**Screening crystals of space group C2 for a given mean nearest-neighbour distance**

This section searches 10 crystals of space group C2 for a crystal with a mean nearest-neighbour distance of 2.517 Å, allowing a deviation of 0.030 Å. Calculations with PBEsol in VASP are carried out for one candidate after another.

Each candidate's mean atomic mass is known beforehand and appears in the following table.

```
candidate      mean atomic mass (u)
Sc2GaInSi4O14                    28
Cd6TeSe3S2                       92
Sc2TaNbO8                        41
CaMgZn2Sn2Se8                    76
TaNb7C4N4                        58
ZrHfN2                           74
Zr3Hf3O2                        105
LiSbTe2                          96
TeSe5                            87
ZrSnSe2S2                        72
```

The choice is guided by earlier results for crystals of space group C2, in which a higher mean atomic mass was mostly accompanied by a larger mean nearest-neighbour distance.

1. Starting with Cd6TeSe3S2, the search obtains a mean nearest-neighbour distance of 2.580 Å.
2. Since the result is above the target, a crystal with a lower mean atomic mass is chosen next. This is CaMgZn2Sn2Se8, whose mean atomic mass is 76 u, and its result is 2.509 Å.

This is close enough to the target of 2.517 Å, and the search among the crystals ends here.